**Finding a target effective hole mass among crystals of three elements**

Search among 12 crystals of three elements for an effective hole mass of 1.91 mₑ, within 0.06 mₑ. Each effective hole mass is calculated separately, with r2SCAN in VASP.

Earlier calculations give the band gap of each candidate:

```
candidate	structure	band gap (eV)
Si5SnC6	P31m	2.81
Al4Sb3P	P-43m	1.18
TiGeO4	P-42_1m	1.97
Au3PS3	R3c	1.99
Zn5SnTe6	P3m1	0.51
BiPS4	Cmcm	1.52
NaAuTe4	P2/c	0.62
Ge4Te3Se	Cm	0.45
Li6NCl3	P-3m1	2.60
WPb3O6	Fm-3m	0.55
Y2GaN3	I4/mmm	1.16
HfGeO4	P-42_1m	3.21
```

The choice rests on earlier results for crystals of three elements. In these, the band gap and the effective hole mass mostly rise together.

The first candidate is Zn5SnTe6. Its effective hole mass comes out at 0.36 mₑ. The value falls short. The choice moves to a larger band gap: HfGeO4, at 3.21 eV. It gives 1.89 mₑ. That is close enough to 1.91 mₑ. This crystal is the answer.